The aim is to identify which of 11 films that contain tellurium has an ionisation energy of 5.3 eV within 0.1 eV. Candidates are calculated one after another with PBE in the unnamed code. Earlier calculations provide the mean nearest-neighbour distance for each candidate. These values are collected below.

| candidate | crystal structure | film | mean nearest-neighbour distance (Å) |
|---|---|---|---|
| ZnCd4Te5(100) | Imm2 | 6.9 Å | 2.7513 |
| MgZn2Te3(11-20) | P3m1 | 4.4 Å | 2.6221 |
| Zn2TeSe(11-20) | – | 8 Å, Te at the surface | 2.4895 |
| MgCd3HgTe5(100) | Imm2 | 9.4 Å | 2.8031 |
| SnPb4Te2Se3(11-20) | R3m | 4.5 Å | 2.8948 |
| Pb4TeSeS2(11-20) | R3m | 4.4 Å | 2.8039 |
| ZnHg2TeS2(100) | Imm2 | 4.3 Å | 2.4142 |
| ZnBe3Te2S2(11-20) | R3m | 7.7 Å | 2.2136 |
| SnPb4Te2S3(010) | I4mm | 12.5 Å | 2.8579 |
| SnPb2Te2Se(10-10) | P-3m1 | 15.7 Å | 3.0228 |
| ZrGeTe4(110) | Cmc2_1 | 3.9 Å | 2.7010 |

The choice of candidates is guided by earlier results for films that contain tellurium, in which a larger mean nearest-neighbour distance mostly goes with a lower ionisation energy. As the first candidate, MgZn2Te3(11-20) is calculated, and its ionisation energy comes out as 5.6 eV. This result is above the target, so a crystal with a larger mean nearest-neighbour distance is taken next: ZnCd4Te5(100), whose mean nearest-neighbour distance is 2.7513 Å. It gives 5.3 eV. The target is thereby met within the tolerance, and this crystal is taken as the one looked for.